Finding the biaxial strain in the (001) plane that gives Si2Ge3Sn (Cc) a chosen mean nearest-neighbour distance

Using r2SCAN in VASP, we search for the biaxial strain in the (001) plane at which the mean nearest-neighbour distance of Si2Ge3Sn (Cc) comes to 2.420 Å, allowing a deviation of 0.002 Å. The calculations cover only the settings -1.5, -0.75, 0, +0.75 and +1.5 %.

We begin at -1.5 % and obtain 2.411 Å.

So far the value is too low. Given that stretching a crystal usually moves its atoms apart, the search turns to -0.75 %, where the calculation yields 2.421 Å.

Here the result reaches the target of 2.420 Å within the tolerance, and the search ends.